For Ru (hcp), the share of Ru replaced by Ir is varied until the lattice parameter a is within 0.002 Å of 2.714 Å. The runs use vdW-DF-C09 in SIESTA. No runs can be made at settings other than 0, 25, 50, 75 and 100 %.

The first run, at 0 %, gives 2.699 Å.

Starting from an extreme setting gave a value that is too low. That leaves settings on one side only, and the next run, with 50 %, gives 2.713 Å.

With this result the target of 2.714 Å is met within the tolerance, after two runs in total.